# SrCu2O3 (Cmmm): setting the volume per atom by biaxial strain in the (001) plane

The question is which biaxial strain in the (001) plane brings the volume per atom of SrCu2O3 (Cmmm) to 13.263 Å³, within 0.040 Å³. Calculations with PBE in Quantum ESPRESSO answer it. The available settings are -3, -2, -1 and 0 %. No others can be run.

First setting: 0 %. Result: 13.647 Å³. The value so far is too high. It is known that stretching a crystal usually gives it more volume. This points to -1 %. The run there gave 13.483 Å³.

A straight line through the last two runs reaches the target near -2.3 %. The nearest available setting is -2 %. It gives 13.324 Å³. The result moved toward the target but did not reach it. A further step, to -3 %, gives 13.149 Å³. No setting meets the target. The neighbouring settings -3 % and -2 % bracket 13.263 Å³. Neither result is within the tolerance. The closer one is -2 %, at 13.324 Å³. A straight line between the two reaches 13.263 Å³ at about -2.3 %.